Adjusting the biaxial strain in the (0001) plane to set the strain normal to the plane of WS2 (P6_3/mmc)

The search concerned WS2 (P6_3/mmc): at which biaxial strain in the (0001) plane would its strain normal to the plane be -0.410 %, within 0.090 %? It was carried out with PET-OMat-S+D3(BJ) in UPET 0.3.1. No settings other than -2, -1, +1 and +2 % could be used for the runs.

At +2 %, the first calculation yielded -0.872 %. So far the result had been too low. It is known that a crystal that is stretched in a plane usually gets thinner across it. The search therefore moved to -1 %, and this gave 0.451 %. The last two runs, joined by a straight line, pointed to about +1.0 %. The next run was therefore made at +1 %, the nearest setting available, and gave -0.423 %. Since the value was within the tolerance, the search concluded, having required three runs in all.